Among 10 tin-doped crystals, I searched for one with a substitution energy within 0.200 eV of 1.092 eV, calculating the candidates one at a time with PET-MAD-S 1.6 in UPET. Earlier calculations give the change in volume per atom of all candidates, as listed below.

| candidate | crystal structure | defect | change in volume (%) |
|---|---|---|---|
| TiTaAl6 | Cmmm | Sn-doped, +1.5% biaxial strain in the (001) plane, cell of 32 atoms | 0.65 |
| Al2CuRu | P4/mmm | Sn-doped, cell of 32 atoms | 1.77 |
| GaAs | NiAs type | Sn-doped, cell of 36 atoms | 1.34 |
| Ti3CN2 | P-3m1 | Sn-doped, cell of 24 atoms | 2.38 |
| Al4Ga2AsP5 | Cm | Sn-doped, cell of 36 atoms | 1.25 |
| Ga2AsP | Cm | Sn-doped, +2% biaxial strain in the (010) plane, cell of 32 atoms | 0.80 |
| YCuAs2 | P4/nmm | Sn-doped, cell of 32 atoms | 1.33 |
| ZnGeSb2 | I-42d | Sn-doped, cell of 32 atoms | 0.01 |
| Zr2TaNb5N5 | Pmm2 | Sn-doped, cell of 26 atoms | 1.19 |
| ZrHf2Ti2N5 | C2/m | Sn-doped, cell of 30 atoms | 1.89 |

Among tin-doped crystals, earlier results show that those with a larger change in volume per atom mostly have a higher substitution energy. I used this to guide the choice.

1. For the first candidate, Sn-doped ZnGeSb2, the substitution energy is 0.490 eV.
2. That is too low, so I turned next to a crystal with a larger change in volume per atom: Sn-doped TiTaAl6, whose change in volume per atom is 0.65 %. It gives 1.115 eV.

This crystal meets the target of 1.092 eV, and I ended the search here.